The in-plane stress of HfTi4N5 (R-3m) depends on the biaxial strain in the (0001) plane. Target: -9.05 GPa, tolerance 0.80 GPa. Each run is a GFN1-xTB calculation in tblite 0.8.0. The run grid is fixed at -2, -1, +1 and +2 %. Points between these settings cannot be run.

First run, at +1 %: 3.91 GPa. It is known that more stretching needs more tensile stress. The value is too high, so -1 % is the next setting. It gives -4.40 GPa. The last two points, joined by a straight line, hit the target near -2.1 %. Next run: -2 %. Result: -9.22 GPa. That meets the target of -9.05 GPa within the tolerance. No further runs are needed.